# Which of the crystals that contain beryllium has the wanted bulk modulus

The aim is to find, among 13 crystals that contain beryllium, one with a bulk modulus of 84 GPa, within a tolerance of 3 GPa. The calculations use PBEsol in VASP 6.6.1 and are done one candidate at a time. The table below lists the volume per atom of each candidate, taken from earlier calculations.

| candidate | volume per atom (Å³) |
|---|---|
| BeSeO4 (I-4) | 13.09 |
| MgBeHg2Te4 (P3m1) | 31.16 |
| BeAlCo2 (Heusler) | 9.96 |
| ZnBeGeSnP4 (I-4) | 19.70 |
| K4BeSb2 (R-3m) | 39.49 |
| BeCd2HgSe4 (Pmm2) | 25.07 |
| CsBe4P3 (P4/mmm) | 16.56 |
| MgBe3Se4 (P-43m) | 19.10 |
| Zn3BeSeS3 (P3m1) | 18.74 |
| ZnBeS2 (R3m) | 16.68 |
| Be4Se3O (P-43m) | 13.93 |
| Be2GeSnP4 (I-4) | 18.38 |
| K2Be2SbAs (P-6m2) | 24.77 |

The choice is guided by what earlier results show for crystals that contain beryllium: where the volume per atom is larger, the bulk modulus is mostly lower. We start with Zn3BeSeS3. Its bulk modulus is 77 GPa. Too low. Moving to a smaller volume per atom, the search takes ZnBeS2, at 16.68 Å³, which returns 86 GPa. This crystal meets the target of 84 GPa, and the search stops after two runs.